Which of 10 crystals of space group R3 has a formation energy of -0.86 eV/atom, within 0.08 eV/atom? To find out, the formation energy was calculated for one candidate after another with PBE in VASP. The table below lists the mean nearest-neighbour distance of each candidate, taken from earlier calculations.

```
candidate,mean nearest-neighbour distance (Å)
AlGa4In3O12,1.98
KLiNbBiO6,2.06
MgCdPb2O6,2.16
Na2TaNbSe6,2.53
Sc2MnFeO6,1.99
LaAl2BiO6,2.02
Al5InAsP5,2.40
Li2HfWS6,2.38
Co3NiSi3Ge,2.34
GaInO3,2.03
```

Earlier results for crystals of space group R3 show that those with a larger mean nearest-neighbour distance mostly have a higher formation energy, and this was used to guide the choice of candidates.

The first candidate is MgCdPb2O6, and its formation energy comes out as -1.27 eV/atom. Since the result is too low, I moved to Li2HfWS6, whose mean nearest-neighbour distance is larger at 2.38 Å, and this gives -0.91 eV/atom. As this falls within the tolerance, this crystal is the one sought, and no further crystals were examined.